**Finding the share of Br replaced by Cl that gives Ta3Br8 (single layer) a chosen mean nearest-neighbour distance**

The mean nearest-neighbour distance of Ta3Br8 (single layer) is to reach 2.50 Å within 0.01 Å. The share of Br replaced by Cl needed is found by calculations with PET-OMAD-S in UPET. Runs are possible only at 0, 25, 50, 87.5 and 100 %.

The first run, at 100 %, gives 2.45 Å. With the value from the extreme setting too low, the search moves inward to 87.5 %, which gives 2.46 Å. Still short of the target after a step the right way. At 50 %, further on, the result is 2.51 Å. That matches 2.50 Å within tolerance, and the search stops here, after three runs.